## Target minimum direct gap for ZnSnF6 (Pm): search over biaxial strain in the (100) plane

For ZnSnF6 (Pm), the biaxial strain in the (100) plane giving a minimum direct gap of 2.50 eV within 0.01 eV is located by calculations with r2SCAN+D3(BJ)-ATM in the unnamed code. All structures were relaxed with PBE+D3(BJ) before these calculations. Runs can be performed at -1, 0, +1 and +2 %, and at no other setting.

The search starts at 0 %, with a result of 2.58 eV. Too high so far. The direction cannot be inferred from a single run, so the next run is at -1 %, with a result of 2.62 eV. The linear estimate from the last two runs is about +2.0 %. The run is made at +2 %, the nearest available setting, and gives 2.50 eV. This meets the target within the tolerance. In total, three runs were needed.